Finding the biaxial strain in the (001) plane that gives SiO2 (rutile) the wanted phonon-limited electron mobility at 300 K in the strained plane

What we want is the biaxial strain in the (001) plane at which SiO2 (rutile) has a phonon-limited electron mobility at 300 K in the strained plane of 297.0 cm²/(V s), give or take 6.0 cm²/(V s). To find it, we run PBEsol calculations in Quantum ESPRESSO. Mobilities combine HSE06 bands (VASP) with GGA electron–phonon couplings (Quantum ESPRESSO). The runs available to us cover 0, +0.8, +1.6 and +2.4 %, and nothing in between.

At 0 %, the first calculation comes out at 341.1 cm²/(V s). Look at where we started: an end of the range, and the value was already too high. Only one direction is left, so we go to +1.6 %, which gives 307.8 cm²/(V s).

Put a straight line through the last two results and it crosses the target around +2.12 %. The closest setting on offer is +2.4 %, which gives 278.5 cm²/(V s). No available setting works. The target of 297.0 cm²/(V s) lies between the results for +1.6 % and +2.4 %, two neighbouring settings, yet both miss the tolerance. Of the two, +1.6 % is closest with 307.8 cm²/(V s). Drawing a line between them, we would hit the target near +1.89 %.